Question: at which pressure does the elastic constant C11 of HgS (zinc blende) reach 71 GPa, within 1 GPa? Calculations with PBEsol in VASP answer it. Runs are possible only at 0, 1, 2 and 3 GPa.

A first run at 2 GPa yields 79 GPa. This is above the target. With a single run the direction is unclear, so 0 GPa is tried next: 71 GPa. That is close enough to the target of 71 GPa, and the search stops after two runs.